**Crystals of space group P31m screened for a target band gap**

The aim is to identify, among 10 crystals of space group P31m, one with a band gap of 1.13 eV (within 0.05 eV), calculating candidates one after another with r2SCAN in VASP 6.6.1. Prior to computing the properties, each structure was relaxed with LDA.

The mean atomic mass is already known for every candidate and is listed below.

| candidate | mean atomic mass (u) |
|---|---|
| ScIn5N6 | 58.6 |
| Sc2AlIn3N6 | 45.4 |
| Hf3TiSi2C6 | 59.3 |
| Cd2Hg3PbSe3S3 | 113.9 |
| CdHg3Pb2Se3S3 | 121.8 |
| GaIn5N6 | 60.7 |
| Al5InSb6 | 81.7 |
| Hf3Ti2SiC6 | 60.9 |
| AlIn3B2N6 | 39.8 |
| AlGa2In3N6 | 49.6 |

The choice of candidates was guided by earlier results for crystals of space group P31m, in which those with a higher mean atomic mass mostly show a smaller band gap. The first candidate is Hf3Ti2SiC6, with a calculated band gap of 0.00 eV. Below target. Next is AlIn3B2N6, chosen for its lower mean atomic mass (39.8 u), with the result 1.27 eV. The linear estimate based on the last two results is a mean atomic mass of about 42.1 u. Of the candidates not yet calculated, Sc2AlIn3N6 (45.4 u) lies nearest and yields 2.00 eV. Contrary to the rule of thumb, the value for Sc2AlIn3N6 lies further from the target, which indicates that the mean atomic mass alone does not decide the outcome. As the value is above the target, GaIn5N6 is chosen next for its higher mean atomic mass of 60.7 u, and it gives 0.42 eV. From a straight line through the two most recent results, the target corresponds to a mean atomic mass of roughly 53.8 u. The nearest remaining candidate, AlGa2In3N6 (49.6 u), gives 1.08 eV. Hence this crystal is the one being looked for, and no further candidates need to be examined.